The task: find, among 12 crystals of space group F-43m, a crystal whose maximum zone-centre phonon frequency without LO shift is 224 cm⁻¹ within 20 cm⁻¹. We run MACE-MPA-0 in MACE 0.3.16, one candidate at a time. For all candidates the mean atomic mass is known in advance:

| candidate | mean atomic mass (u) |
|---|---|
| Cd4SiSnO8 | 51.74 |
| InAu4Sb | 170.74 |
| CuAgPdSn | 99.14 |
| ErNi4Ag | 84.98 |
| KLaHfBiO6 | 66.15 |
| SrTiSnPbSe6 | 93.52 |
| KCaNbSnO6 | 38.68 |
| SrNbCrPbO6 | 53.57 |
| AlNiCuRu | 62.57 |
| CoNiRh4S8 | 56.12 |
| KLaZrBiO6 | 57.42 |
| KLaTiBiO6 | 53.08 |

In earlier results for crystals of space group F-43m, the maximum zone-centre phonon frequency without LO shift was mostly lower where the mean atomic mass was higher. This tells us which candidate to try next. For CoNiRh4S8, the first candidate, the maximum zone-centre phonon frequency without LO shift is 315 cm⁻¹. Too high, which points to a higher mean atomic mass. KLaHfBiO6, at 66.15 u, gives 756 cm⁻¹. Against the rule of thumb, KLaHfBiO6 landed further from the target. The mean atomic mass clearly is not the whole story, so we keep going. Since that is too high, we choose CuAgPdSn, with a higher mean atomic mass of 99.14 u, and obtain 152 cm⁻¹. From the last two results, a straight line gives a mean atomic mass of about 95.21 u. Closest among the rest is SrTiSnPbSe6 at 93.52 u, which gives 224 cm⁻¹. That matches the target 224 cm⁻¹ within the tolerance, so this is the crystal we wanted.